Of 15 films with (11-20) faces, which reaches an electron affinity of 3.7 eV (tolerance 0.1 eV)? Each candidate is calculated in turn with PBEsol in VASP. Band gap of each candidate, from earlier calculations:

\begin{tabular}{lrrr}
\hline
candidate & crystal structure & film & band gap (eV) \\
\hline
GaInN2(11-20) & P3m1 & 10.1 Å & 0.728 \\
In3SbP2(11-20) & P3m1 & 6.5 Å & 0.421 \\
Zn2TeSe(11-20) & R3m & 4.1 Å & 2.406 \\
CaIn2P2(11-20) & P6\_3/mmc & 4.0 Å & 0.637 \\
Al3Ga2SbAs4(11-20) & R3m & 8.1 Å & 0.843 \\
ZnHgSe2(11-20) & P3m1 & 6.2 Å & 1.501 \\
AlBP2(11-20) & P3m1 & 7.0 Å & 1.111 \\
Zn3Hg2TeS4(11-20) & – & 8 Å, Te at the surface & 1.516 \\
BaHfS3(11-20) & P3m1 & 4.4 Å & 2.761 \\
AgInTe2(11-20) & R-3m & 4.2 Å & 1.742 \\
ZnHgS2(11-20) & P3m1 & 5.9 Å & 1.831 \\
SiC3(11-20) & R3m & 4.2 Å & 0.493 \\
LiGaTe2(11-20) & R3m & 4.3 Å & 2.162 \\
In2CS(11-20) & P3m1 & 3.8 Å & 1.085 \\
ZnHgTeSe(11-20) & P3m1 & 6.5 Å & 1.363 \\
\hline
\end{tabular}

The choice of candidate relies on earlier results for films with (11-20) faces, in which a larger band gap mostly came with a smaller electron affinity.

First run on SiC3(11-20): 4.2 eV.

Since the value is above the target, AlBP2(11-20) follows, with its larger band gap of 1.111 eV. It gives 4.1 eV.

The result is too high. The next candidate is AgInTe2(11-20), with a larger band gap of 1.742 eV. It gives 3.6 eV.

The target was 3.7 eV, and this crystal meets it. Search stopped after three runs.